### Search over share of Ni replaced by Ag for a wanted volume per atom of AlNi (CsCl type)

The question was which share of Ni replaced by Ag gave AlNi (CsCl type) a volume per atom of 16.98 Å³, within 0.30 Å³. It was answered with calculations using HSE06 in the unnamed code. Runs were possible only at the following settings: 0, 25, 50, 87.5 and 100 %.

The search began at 87.5 %, which gave 15.96 Å³.

The value was below the target. Since one run gave no direction, a second run followed at 25 %, giving 12.86 Å³.

The step had moved the value the wrong way. A run on the other side, at 100 %, gave 16.81 Å³.

The tolerance was met at this point, and the search ended.